### Finding a wanted effective electron mass among crystals that contain copper

The aim is to find which of 11 crystals that contain copper has an effective electron mass of 0.368 mₑ, within 0.010 mₑ. The effective electron mass is calculated with HSE06 in VASP, one candidate at a time. The table below lists the band gap of each candidate, taken from earlier calculations.

| candidate | structure | band gap (eV) |
|---|---|---|
| Cu2AgPSe4 | I-42m | 1.445 |
| Al3CuAs2Se2 | P-4m2 | 2.080 |
| GaCuO2 | R-3m | 2.454 |
| InCd2CuS4 | I-42m | 1.518 |
| Zn2GaCuS4 | I-42m | 2.608 |
| Cu2HgSnSe3S | Cm | 0.518 |
| Cu2HgSiSe4 | I-42m | 1.030 |
| Be2GaCuS4 | I-42m | 3.421 |
| Sr2Cu2SeOF2 | P4mm | 1.685 |
| AlCuHg2Se4 | I-4 | 0.873 |
| CuSbS2 | Pnma | 1.682 |

The choice is guided by earlier results for crystals that contain copper, in which a larger band gap was mostly accompanied by a larger effective electron mass.

For the first candidate, AlCuHg2Se4, the calculated effective electron mass is 0.085 mₑ.

The result lies below the target, so the search turns to GaCuO2, whose band gap of 2.454 eV is larger. Its calculated value is 0.461 mₑ.

A straight line fitted to the previous two results reaches the target at a band gap of about 2.063 eV. Of those not yet calculated, Al3CuAs2Se2 (2.080 eV) comes nearest and yields 0.404 mₑ.

Drawing a straight line through the two most recent results points to a band gap near 1.844 eV. Among the crystals left, Sr2Cu2SeOF2, at 1.685 eV, is nearest, and its result is 0.365 mₑ.

That result is within the tolerance, so this is the crystal that was sought.